**Matching a target band gap within crystals of space group P6_3/mmc that contain sulfur**

10 crystals of space group P6_3/mmc that contain sulfur are candidates. Target band gap: 0.752 eV, within 0.030 eV. Each is calculated in turn with rev-vdW-DF2 in CP2K 2026.2.

The table gives the mean nearest-neighbour distance of each candidate, taken from earlier calculations.

```
candidate  mean nearest-neighbour distance (Å)
InS                                     2.5567
NaNbS2                                  2.5923
TaS2                                    2.4758
LiNbS2                                  2.5198
WMo3S8                                  2.4098
VPbS2                                   2.5210
NbS2                                    2.4894
KNbS2                                   2.6638
PbS                                     2.9159
RuS2                                    2.3834
```

The choice is guided by earlier results for crystals of space group P6_3/mmc that contain sulfur: where the mean nearest-neighbour distance is larger, the band gap is mostly larger. Beginning with InS, the result is 0.547 eV. The value lies below the target, and a candidate with a larger mean nearest-neighbour distance is taken: KNbS2 (2.6638 Å), which gives 0.771 eV. This is the crystal sought, found after two runs.